Screening crystals that contain palladium by Fermi velocity

Among 13 crystals that contain palladium, we look for a Fermi velocity of 10.3 ×10⁵ m/s within 0.3 ×10⁵ m/s, computing each candidate with rSCAN in GPAW 26.7.0. Before the search starts, we list the volume per atom of each candidate from earlier calculations.

```json
[
  {"candidate": "InPd", "structure": "CsCl type", "volume per atom (Å³)": 17.45},
  {"candidate": "CuPd", "structure": "CsCl type", "volume per atom (Å³)": 13.30},
  {"candidate": "In2Pd", "structure": "antifluorite", "volume per atom (Å³)": 21.74},
  {"candidate": "Al2Pd", "structure": "antifluorite", "volume per atom (Å³)": 17.15},
  {"candidate": "Ti2ZnPd", "structure": "P4/mmm", "volume per atom (Å³)": 15.42},
  {"candidate": "PdSn2", "structure": "fluorite", "volume per atom (Å³)": 22.70},
  {"candidate": "GaPd", "structure": "CsCl type", "volume per atom (Å³)": 14.51},
  {"candidate": "AlPd", "structure": "CsCl type", "volume per atom (Å³)": 14.25},
  {"candidate": "LiPd2Pb", "structure": "Heusler", "volume per atom (Å³)": 16.70},
  {"candidate": "LiPd2Ge", "structure": "Heusler", "volume per atom (Å³)": 13.71},
  {"candidate": "ZnAlPd", "structure": "half-Heusler", "volume per atom (Å³)": 16.98},
  {"candidate": "LiPd2Si", "structure": "Heusler", "volume per atom (Å³)": 12.98},
  {"candidate": "PdSb", "structure": "NiAs type", "volume per atom (Å³)": 20.64}
]
```

Among crystals that contain palladium, a larger volume per atom mostly goes with a higher Fermi velocity, according to earlier results. We use this to pick the next candidate.

1. We start with GaPd. The calculation gives 9.3 ×10⁵ m/s.
2. Too low. Next comes Ti2ZnPd, with a larger volume per atom of 15.42 Å³. We obtain 2.8 ×10⁵ m/s.
3. With Ti2ZnPd we move away from the target despite its volume per atom. We keep searching. To raise the result, we pick PdSn2, whose volume per atom is larger at 22.70 Å³. The calculation gives 10.2 ×10⁵ m/s.

This crystal matches the target of 10.3 ×10⁵ m/s, and the search stops after three runs.